The question is at which pressure the width of the top valence band of ZnO (wurtzite) reaches 1.89 eV, within 0.01 eV. I answered it with r2SCAN calculations in the unnamed code. I can only run it at -2, -1, 0, 0.9, 2.1, 4.5, 9, 15, 22.5 and 30 GPa.

I started at 0 GPa. That gives 1.83 eV. This is too low. I needed a second point to see the direction. At −1 GPa I get 1.81 eV. A straight line through the last two runs reaches the target at about 3.00 GPa. The nearest available setting is 2.1 GPa, which gives 1.86 eV. The linear estimate from the last two runs is about 3.96 GPa. I used 4.5 GPa, the closest setting, and got 1.89 eV. This one is within the tolerance. The search is finished.